The density of states near the Fermi level of VNi2 (Immm) depends on the thickness of a film with (100) faces, and the task is to find the setting at which it equals 1.506 states/eV per atom within 0.020 states/eV per atom. All calculations use rev-vdW-DF2 in VASP 6.6.1. Structural relaxation had been carried out with r2SCAN before the properties were calculated. Only the settings 3.7, 5, 6.2 and 7.5 Å are available for the runs.

Starting at 3.7 Å, the calculation returns 1.542 states/eV per atom. The search began at one of the two extreme settings, and the value obtained there was too high. This leaves only the settings on a single side as options, and 5 Å was run next. It gave 1.498 states/eV per atom. The value now agrees with the target of 1.506 states/eV per atom within the tolerance, and the search is complete after two runs.